### Finding a target minimum direct gap among crystals of two elements

Which of 8 crystals of two elements has a minimum direct gap of 1.77 eV, within 0.07 eV? The minimum direct gap is calculated with WC in GPAW, one candidate at a time. Before these calculations, the structures had been relaxed with another method, LDA. The following table gives the known mean atomic mass of every candidate.

```
candidate    structure  mean atomic mass (u)
Si2Ge             P3m1                 42.93
GeC               R-3m                 42.32
SiC               R-3m                 20.05
MgS             P6_3mc                 28.18
GaSb       zinc blende                 95.74
ZnO           P4_2/mnm                 40.69
BaS          rock salt                 84.70
Ag2Se             Cmcm                 98.24
```

For crystals of two elements, previous results suggest a simple guide: where the mean atomic mass is higher, the minimum direct gap is mostly smaller. The candidates are picked with this in mind. The first candidate is Ag2Se, with a minimum direct gap of 0.28 eV. The value is too low. A lower mean atomic mass should help, so Si2Ge (42.93 u) is next. Its result is 1.05 eV. The result falls short, and the next choice is SiC, whose mean atomic mass of 20.05 u is lower. It yields 1.72 eV. With this result the search is complete, and this is the crystal that was looked for.